The density of Sb (Pm-3m) was to be brought to 7.255 g/cm³, within 0.010 g/cm³, by choice of the pressure. The runs used LDA in Quantum ESPRESSO 7.5. No runs were possible between or beyond the listed settings, which were 0, 0.5, 1, 1.5 and 2 GPa.

The first run, at 0 GPa, gave 7.197 g/cm³.

Because pressure raises the density and the value so far was too low, the setting 1 GPa was tried next. It gave 7.309 g/cm³.

A straight line through the last two runs reached the target at about 0.52 GPa. The nearest setting available, 0.5 GPa, gave 7.254 g/cm³.

The value lay within the tolerance, which ended the search.